The question is which thickness of a film with (110) faces gives AlP (zinc blende) an ionisation energy of 6.86 eV, within a tolerance of 0.02 eV. Each step is a calculation with r2SCAN0, carried out in the unnamed plane-wave code. The geometry of each crystal came from an earlier relaxation with PBEsol, a method other than the one used for the values here. Because runs can only be performed at 3.9, 7.7, 11.6 and 15.5 Å, the question comes down to choosing among these settings.

Starting at 3.9 Å, the calculation returns 7.10 eV.

The search began at the edge of the range, where the result turned out too high. That narrowed the options to settings on one side only, and the following run, with 7.7 Å, gives 6.85 eV.

This is within the tolerance of the target value, so no further runs are needed.